# Searching crystals of space group P2_1/m that contain germanium for a target Young's modulus

The question is which of 8 crystals of space group P2_1/m that contain germanium reaches a Young's modulus of 72.67 GPa, within 1.00 GPa. I compute the candidates one by one with SevenNet-0 in SevenNet. The formation energy of each candidate is known from earlier calculations and is listed below.

| candidate | formation energy (eV/atom) |
|---|---|
| CoNiSiGe | -0.402 |
| PdPtSiGe | -0.571 |
| NiPdSiGe | -0.461 |
| Pt2SiGe | -0.595 |
| Ni2SiGe | -0.399 |
| Pd4Si3Ge | -0.531 |
| NiPd2IrGe2 | -0.431 |
| Pd2SiGe | -0.506 |

I chose candidates with this in mind: among crystals of space group P2_1/m that contain germanium, earlier results show that the Young's modulus is mostly higher where the formation energy is higher.

Starting with CoNiSiGe, I obtain a Young's modulus of 90.84 GPa. The result is too high. I move to a lower formation energy and try NiPdSiGe (-0.461 eV/atom), which gives 73.19 GPa. So this crystal is the one I was looking for, found after two runs.